This search covers 14 films that contain aluminium. It looks for an ionisation energy of 5.148 eV, within 0.050 eV. Each run is an HSE06 calculation in VASP for a single candidate. The calculations used structures relaxed earlier with LDA. The band gap of each candidate is known from earlier calculations. The values are listed below.

```json
[
  {"candidate": "AlSb(110)", "crystal structure": "zinc blende", "film": "19.5 Å", "band gap (eV)": 1.243},
  {"candidate": "ScAlN2(11-20)", "crystal structure": "P-6m2", "film": "5.2 Å", "band gap (eV)": 2.005},
  {"candidate": "Al2BiAs(11-20)", "crystal structure": "R3m", "film": "8.4 Å", "band gap (eV)": 1.208},
  {"candidate": "GaAlAs2(11-20)", "crystal structure": "R3m", "film": "10.0 Å", "band gap (eV)": 1.356},
  {"candidate": "Al2PN(11-20)", "crystal structure": "P3m1", "film": "5.2 Å", "band gap (eV)": 2.364},
  {"candidate": "Al2SbAs(11-20)", "crystal structure": "R3m", "film": "14.6 Å", "band gap (eV)": 1.075},
  {"candidate": "AlGaSbAs(11-20)", "crystal structure": "P3m1", "film": "8.3 Å", "band gap (eV)": 1.629},
  {"candidate": "AlAs(10-10)", "crystal structure": "wurtzite", "film": "3.4 Å", "band gap (eV)": 3.254},
  {"candidate": "AlInAsP(11-20)", "crystal structure": "R3m", "film": "8.1 Å", "band gap (eV)": 1.917},
  {"candidate": "AlIn2As2P(010)", "crystal structure": "Cm", "film": "4.1 Å", "band gap (eV)": 2.413},
  {"candidate": "NbAlO4(010)", "crystal structure": "Cmmm", "film": "9.7 Å", "band gap (eV)": 2.894},
  {"candidate": "Al5InSb6(10-10)", "crystal structure": "P31m", "film": "6.5 Å", "band gap (eV)": 1.114},
  {"candidate": "AlBAs2(11-20)", "crystal structure": "R3m", "film": "12.8 Å", "band gap (eV)": 0.786},
  {"candidate": "Al3GaAsP3(11-20)", "crystal structure": "R3m", "film": "3.9 Å", "band gap (eV)": 2.799}
]
```

The choice of candidates relies on earlier results for films that contain aluminium. There, the ionisation energy mostly rises with the band gap. Those with a larger band gap mostly have a higher ionisation energy. The first calculation is for Al3GaAsP3(11-20). The result is 6.306 eV. Since the value is too high, AlInAsP(11-20) follows. Its band gap of 1.917 eV is smaller. The calculation gives 5.705 eV. The target should lie near a band gap of 1.100 eV, by a straight line through the last two results. Al5InSb6(10-10) has 1.114 eV, the nearest value left. The calculation gives 5.481 eV. The value lies above the target. So the next candidate should have a smaller band gap. AlBAs2(11-20) is chosen, at 0.786 eV. Its result is 5.115 eV. Its value meets the target of 5.148 eV within the tolerance. The search stops with this crystal.